### The biaxial strain in the (001) plane needed for a given volume per atom of LuYZrTa (Pmm2)

For LuYZrTa (Pmm2), the task is to find the biaxial strain in the (001) plane at which the volume per atom comes to 23.50 Å³, give or take 0.03 Å³. The runs were done with PBEsol in GPAW. One thing to be aware of is that the setting cannot be varied freely. Runs are possible at -2.25, -1.5, -0.75 and 0 % and at no other values.

A first run at −2.25 % gives 22.97 Å³. The current result is too low, and stretching a crystal usually gives it more volume. Putting those two together, the next setting to try was −1.5 %. It gave 23.13 Å³. Drawing a straight line through the last two results puts the target at roughly +0.23 %. The closest setting I could use is 0 %, and it gives 23.51 Å³. That is within the tolerance, so the search stops here.